The aim is to find, among 13 crystals that contain tellurium, one whose band gap comes to 2.418 eV, within 0.100 eV. I ran HSE06 in the unnamed plane-wave code for one candidate at a time. The structures used here had already been relaxed with r2SCAN.

I already had the mean atomic mass of each candidate. The list follows.

| candidate | structure | mean atomic mass (u) |
|---|---|---|
| MgGe2TeO6 | Fm-3m | 39.32 |
| Zn4TeSe2S | Amm2 | 72.39 |
| GaAgTe2 | P3m1 | 108.20 |
| HgPb2Te2Se | I4/mmm | 158.19 |
| CdCu2SiTe3Se | Cm | 91.17 |
| CdAg2GeTe4 | I-42m | 113.90 |
| Zn4TeSe2S | I-42m | 72.39 |
| AgInTe2 | R3m | 119.47 |
| ZnAu2SnTe4 | I-42m | 136.05 |
| Cd3SnTe2S2 | P4/mmm | 96.91 |
| GeSn2TeSe3 | Cm | 96.37 |
| Ca4TeSe3 | Pm-3m | 65.60 |
| MgZnAlCuTe4 | I-4 | 86.33 |

The choice of candidates follows earlier results for crystals that contain tellurium: there, those whose mean atomic mass is higher mostly have a band gap that is smaller.

The first candidate was HgPb2Te2Se. Its band gap came out as 0.000 eV.

The value lies below the target, so I went on to Cd3SnTe2S2, whose mean atomic mass is lower (96.91 u). It gave 0.000 eV.

That is too low, so I moved to a crystal with a lower mean atomic mass: MgGe2TeO6, at 39.32 u. It gave 3.402 eV.

Following a straight line through the last two results leads to a mean atomic mass of about 55.98 u. I ran Ca4TeSe3, the nearest remaining candidate at 65.60 u, and obtained 2.786 eV.

The last two results place the target at a mean atomic mass of about 81.30 u on a straight line. Nearest among the remaining crystals is MgZnAlCuTe4 (86.33 u), which gave 2.383 eV.

That matches the target of 2.418 eV within the tolerance, which makes this crystal the one sought. The search took five runs.